### The lattice parameter a of HfSn3O6 (P4/mmm) as a function of pressure

The question is this. At which pressure does the lattice parameter a of HfSn3O6 (P4/mmm) reach 4.0509 Å, within 0.0020 Å? We answer it with calculations using PBEsol in GPAW 26.7.0. The available settings are limited to 0, 2, 4 and 6 GPa. Other settings cannot be computed.

A first calculation at 0 GPa gives 4.0958 Å. Here the result is too high. Since pressure usually shortens the lattice parameters, we can tell where to look rather than guess. The next run uses 4 GPa, and it yields 4.0654 Å. Drawing a straight line through the last two results, we expect the target near 5.9 GPa. We run at 6 GPa, the closest setting available, and obtain 4.0513 Å. This is within the tolerance of the target, so the search ends after three runs.

The table below lists every run described above, in the order in which it was made.

| pressure (GPa) | a (Å) |
|---|---|
| 0 | 4.0958 |
| 4 | 4.0654 |
| 6 | 4.0513 |